Goal: among 12 crystals that contain magnesium, a crystal with a minimum direct gap of 0.92 eV (within 0.10 eV). Each candidate was run singly with PBE in GPAW.

Values of volume per atom from earlier calculations, one per candidate:

```
candidate     structure  volume per atom (Å³)
Mg2OsH6           Fm-3m                 8.228
MgGeO3           I4/mcm                 9.961
MgS         zinc blende                23.064
Mg2Ge      antifluorite                22.063
Mg2TiSnO6        P4/mmm                12.166
LiMgP            P4/nmm                18.969
MgSiO3              R3c                 8.708
Mg2Ti3O8           C2/m                11.142
MgZnSe2           P-4m2                25.187
MgPb2SeS2          P3m1                24.905
MgTiO3              R3m                12.089
MgZn2N2           P-3m1                11.217
```

Previous results for crystals that contain magnesium had shown that the minimum direct gap was mostly smaller where the volume per atom was larger. This was used to pick candidates. The first crystal calculated was MgSiO3, with a result of 5.02 eV. The last result was above the target. Next was MgPb2SeS2, chosen for its larger volume per atom of 24.905 Å³, and it gave 0.73 eV. Since the value was too low, the next candidate needed a smaller volume per atom. Mg2Ge, at 22.063 Å³, was run and gave 0.97 eV. Its result lay within the tolerance, so this was the crystal looked for. The search ended after three runs.